**Crystals that contain gallium screened for a target band gap**

The task is to find a crystal among 12 crystals that contain gallium whose band gap is 0.45 eV. A deviation of 0.05 eV is allowed. We calculate one candidate after another with SCAN in GPAW. The atomic positions and cells had already been relaxed with r2SCAN+D3(BJ).

We already have the mean atomic mass of each candidate. The table shows these values.

```
candidate,structure,mean atomic mass (u)
Ga2In6Te3Se5,Pm,100.38
GaSe,P6_3mc,74.35
GaTlS2,P3m1,84.56
GaTe,NiAs type,98.66
Ga2In2SeS3,Cm,68.03
GaIn3TeSeS2,P3m1,85.61
GaTeCl,Pnnm,77.59
Ga3InS4,P3m1,56.53
GaIn3Te4,Pm,115.57
Ga3InSe4,P3m1,79.98
GaIn3Se4,Pm,91.26
GaInS2,R3m,62.17
```

For crystals that contain gallium, earlier results link two properties. A higher mean atomic mass mostly comes with a smaller band gap. We pick candidates with this in mind.

First comes GaInS2. The calculated band gap is 1.37 eV. This is too high. So we pick a crystal with a higher mean atomic mass: GaIn3TeSeS2, with 85.61 u. It gives 0.89 eV. Draw a straight line through the last two points. It meets the target at a mean atomic mass of about 107.10 u. We take Ga2In6Te3Se5, with 100.38 u, which gives 0.46 eV. The result is close enough to the target. This crystal is the answer.